Let me now determine at which strain along [001] under uniaxial stress the minimum direct gap of Al2InSbAs2 (Imm2) equals 0.35 eV to within 0.01 eV. I calculate it with LDA, running GPAW. Before these calculations, the structures had been relaxed with another method, namely r2SCAN. The runs I have available cover -3, -2, -1 and 0 % and nothing in between.

I begin at 0 %, which gives 0.30 eV.

My first run used a setting at one end of the range, and the value came out too low. That leaves settings on one side only, so I try -1 % next, which gives 0.34 eV.

This is close enough to the target of 0.35 eV, and the search ends after two runs.